SevenNet-l3i5+D3(BJ) calculations in SevenNet, done one candidate at a time, are used to find which of 10 crystals of the CdI2 type has a lattice parameter c within 0.090 Å of 4.493 Å. The following table lists the candidates together with their known mean atomic mass.

| candidate | mean atomic mass (u) |
|---|---|
| CdI2 | 122 |
| HfO2 | 70 |
| HfS2 | 81 |
| HfSe2 | 112 |
| PbI2 | 154 |
| SnO2 | 50 |
| PtO2 | 76 |
| ZrSe2 | 83 |
| SnS2 | 61 |
| ZrS2 | 52 |

Among crystals of the CdI2 type, a higher mean atomic mass has mostly gone with a larger lattice parameter c in earlier results. This guides which candidate to try next. We start with HfO2, which gives 4.584 Å. Because the last result is too high, the next choice is SnS2, a crystal with a lower mean atomic mass (61 u). It gives 5.836 Å. With SnS2, the result moved the wrong way. The rule of thumb is only a rough guide, and the mean atomic mass is not all that matters. We carry on. Because the last result is too high, the next choice is SnO2, a crystal with a lower mean atomic mass (50 u). It gives 4.449 Å. This crystal therefore meets the target of 4.493 Å, and the search is complete.